At which share of Hf replaced by Ta does the elastic constant C12 of HfB2 (P6/mmm) reach 121.03 GPa, within 4.00 GPa? I answer this with PET-OMAD-S calculations in UPET. Runs are available at 0, 25, 75 and 100 % and at no other setting.

Starting at 0 %, I obtain 47.73 GPa. Because the first setting was already the last one available in its direction, a value that is too low leaves me with one side to search. I pick 25 % and obtain 49.64 GPa.

The last step went the right way but not far enough, so I go further, to 100 %. This gives 123.12 GPa. That is within the tolerance, which ends the search. By interpolation between runs, the setting for exactly 121.03 GPa is about 97.9 %.